To find which of 14 elemental crystals comes within 10.00 K of a Debye temperature of 195.37 K, I ran SevenNet-l3i5 in SevenNet for one candidate at a time. Previous calculations provide the mean nearest-neighbour distance for all candidates, as follows:

```
candidate  structure  mean nearest-neighbour distance (Å)
Pd               fcc                                2.796
W                bcc                                2.762
Sc               hcp                                3.226
Pt               fcc                                2.812
Ag               fcc                                2.945
Ge           diamond                                2.490
Ru               fcc                                2.704
Sr               fcc                                4.263
Ca               fcc                                3.910
Be               hcp                                2.227
As             Pm-3m                                2.727
Te             Pm-3m                                3.197
Al               hcp                                2.826
Al               fcc                                2.856
```

For elemental crystals, earlier results show a lower Debye temperature mostly in those with a larger mean nearest-neighbour distance. The search follows this. I started with Al (hcp). Its Debye temperature comes out as 333.43 K. The value is too high, so a larger mean nearest-neighbour distance is needed. Te, at 3.197 Å, gives 110.75 K. A linear estimate through the last two results puts the mean nearest-neighbour distance at about 3.056 Å. The nearest remaining crystal, Ag at 2.945 Å, gives 189.35 K. This is the crystal in question. The search is finished after three runs.